In this example, runs with PBEsol in VASP are made at different settings of share of Sr replaced by Ba until the distance to the site's neighbours of SrSi2 (P4_132) lies within 0.002 Å of 3.306 Å. The setting can take only the values 0, 6.25, 12.5 and 25 %, and each run uses one of these.

A first calculation at 25 % gives 3.317 Å. An extreme setting was used first, and the value it produced is above the target. Because no setting lies further out, the search proceeds inward to 6.25 %, which gives 3.305 Å. This meets the target of 3.306 Å within the tolerance. The search is complete. Interpolation between the calculated points puts exactly 3.306 Å near 7.81 %.